**Matching a required minimum optical phonon frequency within crystals of space group I-4m2**

Among 10 crystals of space group I-4m2, a minimum optical phonon frequency of 33 cm⁻¹, within 4 cm⁻¹, is sought. Each candidate is calculated in turn with r2SCAN in VASP 6.6.1.

Earlier calculations provide the volume per atom listed below for each candidate.

<table>
<tr><th>candidate</th><th>volume per atom (Å³)</th></tr>
<tr><td>AlIn2SbP2</td><td>26.5</td></tr>
<tr><td>Be2Cd3Se4S</td><td>23.0</td></tr>
<tr><td>NbGaO4</td><td>12.2</td></tr>
<tr><td>Si2Ge3Sn</td><td>23.6</td></tr>
<tr><td>Si2Sn</td><td>24.6</td></tr>
<tr><td>GaIn2P3</td><td>23.8</td></tr>
<tr><td>RbMg2AsSe</td><td>32.0</td></tr>
<tr><td>Mg3Be2Se4S</td><td>21.6</td></tr>
<tr><td>MgScSe2I</td><td>29.7</td></tr>
<tr><td>Si5Ge</td><td>20.5</td></tr>
</table>

Within crystals of space group I-4m2, earlier results show volume per atom and minimum optical phonon frequency mostly moving in opposite directions, a larger volume per atom with a lower minimum optical phonon frequency. This guides the search.

Starting with Mg3Be2Se4S gives a minimum optical phonon frequency of 49 cm⁻¹. Too high. Next is a crystal with a larger volume per atom: GaIn2P3, at 23.8 Å³. It gives 67 cm⁻¹. GaIn2P3 gives a result further from the target, contrary to the rule of thumb. So more than volume per atom matters. Since the value is too high, the next choice is AlIn2SbP2, with a larger volume per atom of 26.5 Å³. Its result is 48 cm⁻¹. Following a linear estimate, the target should lie at a volume per atom of about 28.6 Å³. No remaining crystal is closer to this than MgScSe2I, at 29.7 Å³. Its result is 34 cm⁻¹. That is close enough to the target, and this crystal is the one looked for.